## Which of the crystals that contain zirconium has the wanted formation energy

Among 10 crystals that contain zirconium, which one has a formation energy of −0.6332 eV/atom, within 0.1000 eV/atom? PBE calculations in CP2K are run for one candidate at a time.

Known mean nearest-neighbour distance, taken from earlier calculations, per candidate:

| candidate | mean nearest-neighbour distance (Å) |
|---|---|
| Ba3Zr2HfO9 (Cmmm) | 2.282 |
| ZrHfSiGeO8 (I-4) | 1.803 |
| ZrO2 (fluorite) | 2.221 |
| ZrMo (CsCl type) | 2.891 |
| Zr3HfSe8 (I-42m) | 2.662 |
| Zr3HfSe8 (Pm) | 2.716 |
| ZrSO (P2_13) | 2.267 |
| ZrTa3C4 (R-3m) | 2.245 |
| ZrHfNb2N4 (P2/m) | 2.227 |
| Sr2Zr2Bi3Cl3 (Amm2) | 2.883 |

Trend for crystals that contain zirconium: larger mean nearest-neighbour distance, mostly higher formation energy. Used to guide the search.

1. First candidate: Ba3Zr2HfO9, with −3.3431 eV/atom.
2. That is too low. So the next candidate has a larger mean nearest-neighbour distance: ZrMo, with 2.891 Å. It gives 0.0674 eV/atom.
3. A linear estimate from the last two results gives a mean nearest-neighbour distance of about 2.766 Å. The nearest candidate left is Zr3HfSe8 (Pm) (2.716 Å). Result: −1.3024 eV/atom.
4. The last two results, joined by a straight line, point to a mean nearest-neighbour distance of about 2.801 Å. Sr2Zr2Bi3Cl3, at 2.883 Å, is the closest left. It gives −1.0452 eV/atom.

Status: no match. Expected mean nearest-neighbour distance range: 2.883 Å to 2.891 Å, from the results so far and the search rule. Untried candidates in this range: none. Closest result: Sr2Zr2Bi3Cl3, with −1.0452 eV/atom.